I want to know at which pressure the band gap of GeSn3O8 (I-42m) reaches 2.2 eV, within 0.1 eV. I answer this with r2SCAN calculations in the unnamed code. The available runs cover 0, 5, 10 and 15 GPa and nothing in between.

I start at 0 GPa and get 1.8 eV.

My first run used a setting at one end of the available range, and the value came out too low. That left only the settings on one side. I ran 10 GPa next, and it gave 2.2 eV. That is close enough, so no further runs were needed.